### Screening crystals of space group Imma that contain oxygen for a target minimum direct gap

Which of 12 crystals of space group Imma that contain oxygen has a minimum direct gap of 0.791 eV, within 0.100 eV? We calculated the minimum direct gap with PBEsol in GPAW, one candidate at a time. The following table gives the volume per atom of the candidates, taken from earlier calculations.

| candidate | volume per atom (Å³) |
|---|---|
| BaSnO3 | 14.0 |
| BaPbO3 | 15.6 |
| CdTiO3 | 11.0 |
| YAlO3 | 10.1 |
| LaTiNO2 | 12.0 |
| LuAlO3 | 10.0 |
| TiHgO3 | 11.3 |
| SrTiO3 | 11.8 |
| ZnCdSiO4 | 10.9 |
| Mg2ZrO4 | 11.8 |
| Mg2SnO4 | 11.6 |
| TiZnO3 | 10.1 |

Earlier results for crystals of space group Imma that contain oxygen show that those with a larger volume per atom mostly have a smaller minimum direct gap. This trend was used to guide the choice among the candidates. The calculation for LaTiNO2, taken first, gives 0.984 eV. Since the result is too high, BaSnO3, whose volume per atom is larger at 14.0 Å³, was calculated next, giving 0.853 eV. The result lies within the tolerance, and this crystal is therefore the one sought.